Calculations with PBEsol, carried out in VASP, were used to determine the biaxial strain in the (001) plane at which the density of Si5Ge2C3 (I-4m2) equals 3.77 g/cm³ within 0.01 g/cm³. Calculations are available only at the following settings: -3, -1.5, 0, +1.5 and +3 %.

The search begins at 0 %, where the result is 3.88 g/cm³. As stretching a crystal usually lowers its density, and the value obtained so far was too high, the search continued with +1.5 %. The result was 3.82 g/cm³.

From the last two points, a linear estimate puts the target at roughly +2.7 %. The nearest setting is +3 %, where the result is 3.77 g/cm³. This value lies within the tolerance of the target, and the search stops after three runs.